# A target Debye temperature among crystals that contain lanthanum

We seek a crystal with a Debye temperature of 256.98 K, within 10.00 K, among 11 crystals that contain lanthanum. Each candidate is calculated in turn with MACE-MPA-0, using MACE 0.3.16.

The mean atomic mass is already known for every candidate. The table below lists it.

```
candidate  structure  mean atomic mass (u)
LaNbS4          C2/c                 60.01
LaYCO            R3m                 63.96
La4AlCuO8       C2/m                 55.30
La2TiGaO6     P4/mmm                 49.14
LaInRh2Pb       I4mm                133.35
LaTi2AgO6     P4/mmm                 43.85
LaYNb2O8          C2                 45.13
CaLaTi2O6      Fm-3m                 37.07
LaTiSi        I4_1md                 71.62
LaTa2AlO8         C2                 54.65
La2CdS4       spinel                 74.07
```

Earlier work on crystals that contain lanthanum links the mean atomic mass to the Debye temperature inversely. Where the mean atomic mass is higher, the Debye temperature mostly falls. This guides the selection.

The search starts with La4AlCuO8, which gives 383.45 K.

This result is too high. A crystal with a higher mean atomic mass is taken next. This is La2CdS4, with a mean atomic mass of 74.07 u, and it gives 211.52 K.

Drawing a straight line through the two latest results gives a mean atomic mass of roughly 69.11 u. Among those left, LaTiSi lies nearest, at 71.62 u. It yields 251.50 K.

It meets the target of 256.98 K within the tolerance. The search ends after three runs.